A target electron affinity sought within sheets that contain selenium

From a set of 11 sheets that contain selenium, a crystal with an electron affinity of 4.524 eV (tolerance 0.070 eV) is sought. The calculations are carried out with PBEsol+D3 in SIESTA 5.4.2, for one candidate at a time. The mean nearest-neighbour distance of each candidate is known from earlier calculations and is listed below.

```
candidate,form,mean nearest-neighbour distance (Å)
ZnBi2Se4,2 layers,2.774
In3Se2S,2 layers,2.592
InSe,3 layers,2.653
SnSe2,2 layers,2.739
Bi2Se3,single layer,2.901
HgPbSe2,single layer,2.713
Al2SeS,single layer,2.391
AlGa5Te5Se,single layer,2.529
Sb2Se3,single layer,2.738
GaSe,single layer,2.448
In4Se3S,2 layers,2.608
```

For sheets that contain selenium, previous results show a tendency for the electron affinity to be larger where the mean nearest-neighbour distance is larger. This is used to guide the search. The search begins with GaSe, for which the calculated electron affinity is 3.542 eV. With the value too low, InSe is chosen next for its larger mean nearest-neighbour distance of 2.653 Å. The calculation returns 4.611 eV. The straight line defined by the last two results meets the target at a mean nearest-neighbour distance of approximately 2.636 Å. The next calculation is therefore for In4Se3S, whose mean nearest-neighbour distance of 2.608 Å is the closest available, and it gives 4.532 eV. The deviation from the target is within the tolerance, which identifies this crystal as the one sought.